Which of 10 crystals that contain magnesium has a Young's modulus of 54.00 GPa, within 3.00 GPa? Calculations in SevenNet with SevenNet-0 answer this, one candidate after another.

The table below gives the volume per atom for each candidate. These values come from earlier calculations.

```
candidate            volume per atom (Å³)
Mg5CuO6 (C2/m)                      9.701
SrCaMg2O8 (P-1)                    11.833
MgO (wurtzite)                     12.243
MgWO4 (Cmcm)                       14.006
MgZnGa4N4F4 (F-43m)                12.451
Mg2SeSO8 (Amm2)                    12.143
MgS (wurtzite)                     23.101
MgZn6O7 (Cm)                       12.398
MgTiO3 (C2/m)                      11.937
MgSe (wurtzite)                    27.023
```

We use a rule from earlier results for crystals that contain magnesium. In these crystals, the Young's modulus mostly falls as the volume per atom rises. So a larger volume per atom points to a lower Young's modulus. The search begins with Mg5CuO6, which gives 220.77 GPa. The value lies above the target. So the next candidate should have a larger volume per atom. We take MgSe, whose volume per atom is 27.023 Å³. The result is 51.79 GPa. This crystal meets the target within the tolerance. No further candidates are needed.